Tuning the mean nearest-neighbour distance of TaNb3O8 (C222) by shear strain between [100] and [001]

The shear strain between [100] and [001] is sought at which the mean nearest-neighbour distance of TaNb3O8 (C222) comes to 1.9964 Å, to within 0.0005 Å. Runs use PET-MAD-S 1.6 with UPET 0.3.1. The entries for this crystal cover 0, +0.75, +1.5 and +2.25 % and no other settings.

The search begins at 0 % with a result of 2.0067 Å. A value above the target at the end of the range leaves only one direction open. The run with +0.75 % comes next and gives 2.0041 Å.

Right direction, not far enough: the next run is at +1.5 %, giving 2.0005 Å. Drawing a straight line through the last two runs puts the target near +2.35 %. The closest available setting is +2.25 %, which gives 1.9967 Å. The result meets the target of 1.9964 Å within the tolerance. The search is complete.